The goal here is to find, among 14 crystals that contain tellurium, a crystal with a maximum zone-centre phonon frequency without LO shift of 262 cm⁻¹, within 20 cm⁻¹. Each candidate is calculated separately with r2SCAN+D3(BJ) in VASP. We already have the mean atomic mass for all candidates, as listed below.

| candidate | mean atomic mass (u) |
|---|---|
| MgTe (R-3m) | 76 |
| Sb2Te3 (R-3m) | 125 |
| BeTe (R-3m) | 68 |
| TeO2 (Aea2) | 53 |
| ZrSnTe4 (P-3m1) | 120 |
| As3PTe6 (Pm) | 102 |
| P2Te2Se (R-3m) | 79 |
| BiTeCl (P6_3mc) | 124 |
| MoTeS (R3m) | 85 |
| PtTe2 (CdI2 type) | 150 |
| BTe (P-3m1) | 69 |
| NbTe2 (R3m) | 116 |
| ZrTe2 (CdI2 type) | 115 |
| As2Te2Se (R-3m) | 97 |

In earlier results for crystals that contain tellurium, the mean atomic mass and the maximum zone-centre phonon frequency without LO shift mostly move in opposite directions, so a higher mean atomic mass points to a lower maximum zone-centre phonon frequency without LO shift. This guides the choice. The first candidate is BTe, with a maximum zone-centre phonon frequency without LO shift of 1000 cm⁻¹. Too high. The next choice is PtTe2, with a higher mean atomic mass of 150 u, and it yields 171 cm⁻¹. The value falls short of the target, so we go to a lower mean atomic mass. For Sb2Te3 (mean atomic mass 125 u), the result is 175 cm⁻¹. Too low. The next choice is ZrTe2, with a lower mean atomic mass of 115 u, and it yields 218 cm⁻¹. The linear estimate from the last two results is a mean atomic mass of about 105 u. The closest remaining candidate is As3PTe6, with 102 u, and it yields 265 cm⁻¹. This result meets the tolerance, so this crystal is the one we wanted.